## Which of the films that contain gallium has the wanted ionisation energy?

The question is which of 9 films that contain gallium has an ionisation energy of 4.844 eV, within 0.030 eV. It is answered by calculating the ionisation energy of the candidates one by one, with PBE+D3 in CP2K. The structures were not relaxed in these calculations. They had already been relaxed with PBE. Earlier calculations have provided the band gap of all candidates. They are collected in the following table.

\begin{tabular}{lrrr}
\hline
candidate & crystal structure & film & band gap (eV) \\
\hline
GaInAsP(010) & Cm & 6.2 Å & 1.048 \\
Cs2GaAgF6(110) & Fm-3m & 12.7 Å & 2.705 \\
GaInSbP(11-20) & R3m & 8.6 Å & 0.864 \\
Ga5SbAs2P2(11-20) & R3m & 6.1 Å & 0.373 \\
Ga4SbAsP2(11-20) & R3m & 8.1 Å & 1.057 \\
AlGaInAs3(010) & – & 10 Å, As at the surface & 0.796 \\
GaP(11-20) & wurtzite & 5.8 Å & 1.171 \\
AlGaInN3(11-20) & P3m1 & 9.9 Å & 0.964 \\
GaInBiI(10-10) & P6\_3mc & 13.2 Å & 0.307 \\
\hline
\end{tabular}

For films that contain gallium, the band gap and the ionisation energy have mostly risen together in earlier results: a larger band gap went with a higher ionisation energy. The next candidate is chosen on this basis.

1. The first candidate is Ga4SbAsP2(11-20), for which an ionisation energy of 4.899 eV is obtained.
2. The result lies above the target. For this reason AlGaInN3(11-20) is taken next, as its band gap is smaller (0.964 eV). A value of 5.321 eV is obtained.
3. For AlGaInN3(11-20), the result moved away from the target rather than towards it. It can be seen that band gap is not the only thing that matters. The search is therefore carried on. A smaller band gap should bring the value down, so GaInBiI(10-10) is chosen, with 0.307 eV. Its result is 4.849 eV.

This result lies within the tolerance, and the search among the crystals is stopped here after three runs.